Calculations with PBE in VASP were used to determine the biaxial strain in the (001) plane for which ZnSe (zinc blende) reaches a density of 5.021 g/cm³, within 0.008 g/cm³. The available runs are restricted to -2, -1, 0, +1 and +2 %, and intermediate settings were not computed.

At 0 %, the starting point, the result is 5.078 g/cm³. So far the result is too high. Because stretching a crystal usually lowers its density, the search continued with +2 % and obtained 4.996 g/cm³. By a linear estimate from the last two results the target lies near +1.4 %, so the next run was at +1 %, the closest available, giving 5.036 g/cm³. Since the target of 5.021 g/cm³ lies between the results for +1 % and +2 %, which are neighbours among the available settings, and neither is within the tolerance, the search finds no suitable setting. The best is +1 % with 5.036 g/cm³. A straight line through both results meets the target near +1.4 %.